Here we're looking for the pressure that gives CdSnO2 (P4/nmm) a mean nearest-neighbour distance of 2.208 Å, within 0.002 Å. The calculations are done with PBEsol in VASP. Keep in mind that the choices are 0, 1.5, 3, 4.5 and 6 GPa. We can't do a run at any other setting.

First try: 0 GPa, which gives 2.238 Å. We know that pressure usually brings the atoms closer together. With the current value too high, the sensible next step is 3 GPa, and that gives 2.218 Å. From a straight line through the last two runs, the target should be around 4.5 GPa. We run at 4.5 GPa, the nearest available setting, and get 2.209 Å. This result meets the target within the tolerance, and with three runs made, we're finished.